We look for the biaxial strain in the (0001) plane that brings the volume per atom of MoS2 (R3m) to 16.670 Å³ (tolerance 0.040 Å³), calculating with PBE+D3(BJ) in GPAW 26.7.0. Settings available for runs: -3, -2, -1 and 0 %. Intermediate values are not covered.

The search begins at -1 %, with a result of 16.911 Å³.

The value so far is too high. Since stretching a crystal usually gives it more volume, the next setting is -3 %, which gives 16.418 Å³.

The last two runs, joined by a straight line, point to about -2.0 %. The closest setting we can use is -2 %, giving 16.664 Å³.

This meets the target of 16.670 Å³ within tolerance, and the search ends after three runs in total.